Of 9 crystals of space group R3m, which reaches a maximum zone-centre phonon frequency without LO shift of 642.0 cm⁻¹ (tolerance 10.0 cm⁻¹)? Each candidate is calculated in turn with PBE+D3 in SIESTA.

Known volume per atom per candidate, taken from previous calculations:

| candidate | volume per atom (Å³) |
|---|---|
| BaCaBr2F2 | 25.58 |
| InSe | 30.66 |
| GaInSe2 | 27.73 |
| InTe | 36.93 |
| InS | 27.08 |
| MgSnN2 | 14.67 |
| GaInS2 | 24.37 |
| Al5As3P2 | 22.29 |
| BiSbTe2Se | 31.94 |

Earlier results for crystals of space group R3m show that a larger volume per atom mostly goes with a lower maximum zone-centre phonon frequency without LO shift. This guides the choice of the next candidate.

First candidate: Al5As3P2, with a maximum zone-centre phonon frequency without LO shift of 453.6 cm⁻¹. A smaller volume per atom should raise the result. Candidate MgSnN2 (14.67 Å³) gives 638.5 cm⁻¹. The target was 642.0 cm⁻¹, and this crystal meets it. Search stopped after two runs.